Calculations with PET-MAD-S 1.6+D3(BJ) in UPET determine the biaxial strain in the (11-20) plane that brings the volume per atom of Y2ScInN4 (R3m) to 13.39 Å³ within 0.05 Å³. Runs are possible only at -2.4, -1.2, 0, +1.2 and +2.4 %.

At 0 % the value is 13.14 Å³.

As stretching a crystal usually gives it more volume, a value that is too low points to +1.2 %. That run gives 13.37 Å³. The search is complete after two runs, as this result lies within tolerance.